The runs below search 13 crystals that contain oxygen for one with a density of 5.443 g/cm³, within 0.200 g/cm³. Candidates are taken in turn, and each is calculated with r2SCAN in VASP 6.6.1.

Each candidate's mean atomic mass was already known, and these values are collected below.

```
candidate	structure	mean atomic mass (u)
CaMgGe4O10	P1	32
ZnAgSbO4	I-4	51
Ba2LaNbCu2O8	P4/mmm	54
Sr2ScNbO6	I4/m	41
TiSiO4	Pmc2_1	23
NiO	P4_2/mmc	37
EuO	rock salt	84
SiGeO4	Pnc2	27
KNaNb2O6	Pmma	34
KPH2SO3	Cm	19
BiSbO4	P2_1/c	66
Sc2MnFeO6	R-3	30
Mg3FeO4	Pm-3m	24
```

Earlier results for crystals that contain oxygen show that those with a higher mean atomic mass mostly have a higher density, and this guided the choice of candidates.

The search begins with KPH2SO3, and the calculation gives 2.224 g/cm³. That result is too low, so the next candidate is a crystal with a higher mean atomic mass: Ba2LaNbCu2O8, whose mean atomic mass is 54 u. It gives 6.657 g/cm³. From a straight line through the previous two points, the target should correspond to a mean atomic mass of about 44 u. The candidate nearest to this is Sr2ScNbO6, with 41 u, which gives 5.165 g/cm³. The result is too low. A crystal with a higher mean atomic mass is chosen next, namely ZnAgSbO4, with 51 u, and the calculation gives 5.262 g/cm³. This crystal is therefore the one the search was looking for, found after four runs.